## Screening crystals that contain zinc by Young's modulus

Goal: a Young's modulus of 229.3 GPa, to within 3.0 GPa. The candidates are 14 crystals that contain zinc. PET-MAD-S 1.6 calculations in UPET are run for one at a time. We start from earlier calculations. They give the following volume per atom for the candidates.

\begin{tabular}{lr}
\hline
candidate & volume per atom (Å³) \\
\hline
Zn3AsP (Cmme) & 18.971 \\
Ca4Li2ZnCd (R-3m) & 27.619 \\
K6ZnTe4 (P6\_3mc) & 38.800 \\
Li4Zn4SbP3 (P-43m) & 16.829 \\
Zn3Hg3Te5Se (P31m) & 30.865 \\
CaZn2SbP (Pmmm) & 22.689 \\
ZnGa8Pt (C222) & 18.494 \\
ThZn2 (P6/mmm) & 21.530 \\
Na2MgZnAs2 (P-4m2) & 21.194 \\
ScZn4 (I4/mmm) & 15.878 \\
Mg2Zn3HgTe6 (P3m1) & 31.328 \\
MgZnO2 (R-3m) & 9.534 \\
Zn5SeS4 (R3m) & 20.208 \\
ZnTe (zinc blende) & 28.514 \\
\hline
\end{tabular}

For crystals that contain zinc, earlier results help. When the volume per atom is larger, the Young's modulus is mostly lower. The choice follows this trend. First up: Mg2Zn3HgTe6, with a Young's modulus of 44.6 GPa. Below target, so the search turns to a smaller volume per atom. MgZnO2 has 9.534 Å³ and gives 231.2 GPa. That is close enough to 229.3 GPa. The search ends after two runs.